Search across 10 crystals of four elements. Target minimum direct gap: 2.155 eV ± 0.070 eV. Each candidate is run with PBEsol in VASP.

Earlier calculations supply mean nearest-neighbour distance for all candidates, listed below.

| candidate | mean nearest-neighbour distance (Å) |
|---|---|
| TiSi2SnO8 (Pm) | 1.845 |
| HfSiSnO6 (P2) | 1.760 |
| Na2TiMoO6 (R3) | 1.944 |
| Ge2SnTe2Se (P3m1) | 2.851 |
| CsHfCu3Se4 (P-43m) | 2.575 |
| Zn5Te2SeS2 (R3m) | 2.423 |
| SrTi2GeO6 (P4/mmm) | 2.087 |
| Ca4SbPO (I4mm) | 2.570 |
| Ga4InAsP4 (R3m) | 2.380 |
| SrCaPt2O6 (P-6m2) | 2.147 |

For crystals of four elements, a larger mean nearest-neighbour distance has mostly gone with a smaller minimum direct gap in earlier results. That trend steers the selection.

1. Starting with SrCaPt2O6, the minimum direct gap comes out as 1.867 eV.
2. The result is below target, so SrTi2GeO6, with a smaller mean nearest-neighbour distance of 2.087 Å, is next. It gives 2.117 eV.

Target met. This crystal ends the search after two runs.